## Search for the biaxial strain in the (0001) plane that sets the mean nearest-neighbour distance of CaHgSO (P6_3mc)

This section searches for the biaxial strain in the (0001) plane that gives CaHgSO (P6_3mc) a mean nearest-neighbour distance of 2.2846 Å, with a tolerance of 0.0009 Å. All runs use PBEsol, as implemented in the unnamed code. The available settings are limited to -1.6, -0.8, 0, +0.8 and +1.6 %.

The first run, at 0 %, gives 2.2934 Å. Given that stretching a crystal usually moves its atoms apart and that the present value is too high, the next run uses −0.8 %. Its result is 2.2887 Å.

From a linear estimate through the last two points, the target lies at about −1.50 %. The run at the nearest available setting, −1.6 %, gives 2.2843 Å. This run is within the tolerance, and the search concludes after three runs.